## Finding the pressure that gives ZrPbSeO2 (P4/mmm) a target mean nearest-neighbour distance

At which pressure does the mean nearest-neighbour distance of ZrPbSeO2 (P4/mmm) reach 2.3509 Å, within 0.0030 Å? We answer this with PW91 calculations in VASP 6.6.1. Calculations can be done at 0, 2.5, 5, 7.5 and 10 GPa only.

At 0 GPa, the first run gives 2.3970 Å. The last result is too high, and pressure usually brings the atoms closer together. The next setting is 5 GPa. It yields 2.3634 Å. A straight line through the last two runs reaches the target at about 6.9 GPa. The nearest available setting is 7.5 GPa. It gives 2.3491 Å. The result meets the target of 2.3509 Å within the tolerance. The search ends after three runs.

Runs, in the order they were made:

```
pressure (GPa)  mean nearest-neighbour distance (Å)
0                                            2.3970
5                                            2.3634
7.5                                          2.3491
```